This search goes through 11 crystals that contain aluminium looking for a formation energy of -0.4379 eV/atom (tolerance 0.0200 eV/atom). Each candidate is calculated on its own, using r2SCAN in VASP 6.6.1.

The table below gives the mean nearest-neighbour distance of each candidate, taken from earlier calculations.

| candidate | mean nearest-neighbour distance (Å) |
|---|---|
| ScZrAl6 (Fm-3m) | 2.888 |
| AlGaFe2Co4 (P4/nmm) | 2.450 |
| Al7Sb2As5 (R3m) | 2.492 |
| Al6SbAs4P (C222) | 2.447 |
| Al6AsP5 (C222) | 2.377 |
| Ca3Al2Si2 (Immm) | 2.780 |
| Al3Cu12Sn (P-6m2) | 2.560 |
| AlIn3Te4 (Cmcm) | 2.844 |
| Cs2Al2As2O7 (Imm2) | 1.967 |
| AlGa3SbAs3 (Cm) | 2.475 |
| Al4SbAs2P (Pm) | 2.444 |

Earlier work on crystals that contain aluminium suggests a rule of thumb: where the mean nearest-neighbour distance is larger, the formation energy is mostly higher too. We follow it here.

Ca3Al2Si2 goes first and gives -0.4941 eV/atom. Below target. Next is AlIn3Te4, with a larger mean nearest-neighbour distance (2.844 Å). Result: -0.4269 eV/atom. This one fits -0.4379 eV/atom within the tolerance, so the search ends here after two runs.